## Screening crystals of the CsCl type by lattice parameter a

Using the chgnet package with CHGNet 0.3.0, candidates from 11 crystals of the CsCl type are calculated one by one until the lattice parameter a matches 2.977 Å within 0.040 Å.

Below, the known mean atomic mass of each candidate is listed:

\begin{tabular}{lr}
\hline
candidate & mean atomic mass (u) \\
\hline
AlCo & 43 \\
IrRu & 147 \\
AlCu & 45 \\
SrCd & 100 \\
CaCd & 76 \\
HfCo & 119 \\
BaCd & 125 \\
TiNi & 53 \\
HfPt & 187 \\
ZnAg & 87 \\
ZrNi & 75 \\
\hline
\end{tabular}

In earlier results for crystals of the CsCl type, crystals with a higher mean atomic mass mostly show a larger lattice parameter a. That is the rule used here to select candidates.

Starting with ZrNi, the result is 3.210 Å. That is too high, so the next candidate should have a lower mean atomic mass: AlCu, with 45 u. It gives 2.988 Å. That is within the tolerance, so this crystal is the answer, found after two runs.